## Data for BaTi2PbO6 (Amm2): mean nearest-neighbour distance against pressure

At which pressure does the mean nearest-neighbour distance of BaTi2PbO6 (Amm2) reach 2.080 Å, within 0.002 Å? This is determined by calculations with r2SCAN in VASP 6.6.1. No settings other than 0, 5, 10 and 20 GPa were considered in the calculations.

A first run is made at 0 GPa. It gives 2.033 Å.
The extreme setting used first gave too low a value. Consequently, only the settings on one side were left to be tried, and the run with 10 GPa followed, yielding 2.061 Å.
A linear estimate through the last two results gives about 16.8 GPa. The closest available setting, 20 GPa, is used next and yields 2.080 Å.
This value lies within the tolerance, so the search was concluded after three runs.

All runs described above are listed in the table below, in the order in which they were carried out.

<table>
<tr><th>pressure (GPa)</th><th>mean nearest-neighbour distance (Å)</th></tr>
<tr><td>0</td><td>2.033</td></tr>
<tr><td>10</td><td>2.061</td></tr>
<tr><td>20</td><td>2.080</td></tr>
</table>